The aim is to find, among 11 crystals that contain nitrogen, one whose formation energy is 0.2579 eV/atom within 0.0500 eV/atom. Candidates are done one at a time, with r2SCAN+D3(BJ) in VASP. The candidates and their volumes per atom from earlier calculations are listed in the table.

| candidate | structure | volume per atom (Å³) |
|---|---|---|
| B5SbN6 | P-6m2 | 10.86 |
| VS6N2 | R3 | 17.11 |
| AgSe2N | Imm2 | 19.97 |
| AlB4P2N3 | Cm | 12.60 |
| AlB4As2N3 | Cm | 13.33 |
| B4PN3 | P-6m2 | 10.71 |
| AlIn2B3N6 | P3m1 | 10.82 |
| B2PN | Amm2 | 12.47 |
| InB3As2N2 | Imm2 | 15.74 |
| ZnSiN2 | P3m1 | 10.36 |
| GaB3N4 | Imm2 | 10.43 |

Earlier results on crystals that contain nitrogen give a trend. Where the volume per atom is larger, the formation energy is mostly higher. The choice of candidate follows it. The first calculation, for B4PN3, gives -0.3572 eV/atom. The result is below the target, so a crystal with a larger volume per atom comes next. This is InB3As2N2, with 15.74 Å³. Its result is 0.2489 eV/atom. This is the crystal that was sought. The search ends.